The aim here is to find the thickness of a film with (110) faces for which BAs (zinc blende) has an ionisation energy of 5.13 eV, within 0.01 eV, using PBEsol calculations in GPAW 26.7.0. Runs are limited to 6.7, 11.8, 16.9 and 21.9 Å, and no intermediate settings are available.

We begin at 16.9 Å, which gives 5.08 eV. The value falls short of the target. Since one run alone does not indicate the direction, we try 21.9 Å next and obtain 5.07 eV. The last step went the wrong way, so the next run is at 11.8 Å, on the other side. It gives 5.12 eV. The deviation from the target is now within the tolerance. In all, three runs were made.